Task: find which of 9 crystals that contain phosphorus has a minimum direct gap of 2.0 eV, within 0.1 eV. The minimum direct gap is calculated for one candidate at a time with mBEEF in VASP 6.6.1. All structures were first relaxed with r2SCAN and then used as input.

The mean atomic mass is already known for all candidates and is listed as follows.

<table>
<tr><th>candidate</th><th>mean atomic mass (u)</th></tr>
<tr><td>Ga6Sb5P (Pmm2)</td><td>88.18</td></tr>
<tr><td>In4CdP4Se (R3m)</td><td>77.46</td></tr>
<tr><td>LaMgPO (R-3m)</td><td>52.55</td></tr>
<tr><td>CaLaPO (R-3m)</td><td>56.49</td></tr>
<tr><td>LaZnPO (R-3m)</td><td>62.82</td></tr>
<tr><td>Al2In3P5 (I-4m2)</td><td>55.33</td></tr>
<tr><td>LaCdPO (R-3m)</td><td>74.57</td></tr>
<tr><td>CsP2H5O8 (P-1)</td><td>20.49</td></tr>
<tr><td>Al2In2As3P (Amm2)</td><td>67.42</td></tr>
</table>

The choice of candidates follows a trend seen earlier for crystals that contain phosphorus. Where the mean atomic mass is higher, the minimum direct gap is mostly smaller.

1. First candidate: Ga6Sb5P. Calculated minimum direct gap: 0.2 eV.
2. Since the result is below target, LaCdPO is chosen for its lower mean atomic mass of 74.57 u. It gives 2.0 eV.

The value agrees with 2.0 eV within tolerance, which identifies this crystal as the one being searched for.